TaNbAg2O6 (R3): biaxial strain in the (0001) plane for a specified band gap

At which biaxial strain in the (0001) plane does TaNbAg2O6 (R3) have a band gap of 1.79 eV, within 0.03 eV? This is determined with PBEsol calculations in VASP. Runs are possible only at -3, -1.5, 0, +1.5 and +3 %.

Run 1 is at 0 %: 1.62 eV. The value is below target. To find the direction, the next run is at -1.5 %: 1.44 eV.

From a straight line through the last two points, the target lies near +1.4 %. At +1.5 %, the nearest setting, the result is 1.78 eV. The result lies within the tolerance, and no further runs are needed.